At which strain along [110] under uniaxial stress does the mean nearest-neighbour distance of ScAl3N4 (P-43m) come to 1.9284 Å, within 0.0002 Å? We determine this with PET-MAD-S 1.6+D3(BJ) in UPET 0.3.1. Only the settings -1.6, -0.8, 0, +0.8 and +1.6 % are open to calculation.

A first calculation at 0 % gives 1.9279 Å.

The current result is too low. It is known that stretching a crystal usually moves its atoms apart. The search accordingly steps to +1.6 %, where the value becomes 1.9289 Å.

The last two runs, joined by a straight line, point to about +0.80 %. At +0.8 %, the nearest available setting, the result is 1.9284 Å.

This is close enough to the target of 1.9284 Å, which ends the search after three runs.

The table below lists every run described above in the order in which it was made.

| strain (%) | mean nearest-neighbour distance (Å) |
|---|---|
| 0 | 1.9279 |
| 1.6 | 1.9289 |
| 0.8 | 1.9284 |